Which of the crystals of space group C2 that contain oxygen has the maximum zone-centre phonon frequency without LO shift we want

Which of these 9 crystals of space group C2 that contain oxygen has a maximum zone-centre phonon frequency without LO shift of 671.67 cm⁻¹, give or take 100.00 cm⁻¹? We go through them one by one, computing the maximum zone-centre phonon frequency without LO shift with PBE+D3(BJ) in the unnamed code.

Earlier calculations provide the volume per atom for all of the candidates, collected in this table:

```json
[
  {"candidate": "As4S3O3", "volume per atom (Å³)": 20.1},
  {"candidate": "Bi4Se3O3", "volume per atom (Å³)": 22.7},
  {"candidate": "KCuH2O2", "volume per atom (Å³)": 14.1},
  {"candidate": "Sb4S3O3", "volume per atom (Å³)": 21.6},
  {"candidate": "Bi4S3O3", "volume per atom (Å³)": 20.7},
  {"candidate": "P4S3O3", "volume per atom (Å³)": 18.4},
  {"candidate": "KLiH2O2", "volume per atom (Å³)": 12.6},
  {"candidate": "Bi4Te3O3", "volume per atom (Å³)": 26.0},
  {"candidate": "NbI2O", "volume per atom (Å³)": 26.7}
]
```

We lean on earlier results for crystals of space group C2 that contain oxygen here, which show that those with a larger volume per atom mostly have a lower maximum zone-centre phonon frequency without LO shift. The first calculation is for Bi4Se3O3, and the result is 404.71 cm⁻¹. The value is too low. The next choice is therefore Sb4S3O3, which has a smaller volume per atom of 21.6 Å³, and its result is 571.91 cm⁻¹. So this is the crystal we were looking for.